We seek, among 15 crystals of space group C2/m, a crystal whose band gap is 1.9 eV to within 0.2 eV. Each candidate is calculated in turn using HSE06@PBE in GPAW 26.7.0. Before the calculations, each structure was relaxed using PBEsol. Each candidate's mean atomic mass, known in advance, is given below.

```
candidate	mean atomic mass (u)
Sr2HfSnO6	57
LuGaO3	59
Mg3As2	45
Al3InN4	31
LiTaO3	47
Rb2CaHfSe4	88
CdPb3Te4	156
BaMg2BiAs	94
Pb7Te2S5	133
Sn2OF5	44
TaNbO5	51
Zn2Sn3O8	47
AlGaS3	39
Ba4Mg2P3Cl3	66
Li5SbO5	21
```

In earlier results for crystals of space group C2/m, crystals with a higher mean atomic mass mostly have a smaller band gap. This rule, which applies to crystals of space group C2/m, directs the search. For BaMg2BiAs, the first candidate, the calculation gives 1.2 eV. The result falls short of the target. We therefore choose Rb2CaHfSe4, whose mean atomic mass is lower (88 u), and obtain 1.9 eV. Since this agrees with the target 1.9 eV, the crystal sought has been found.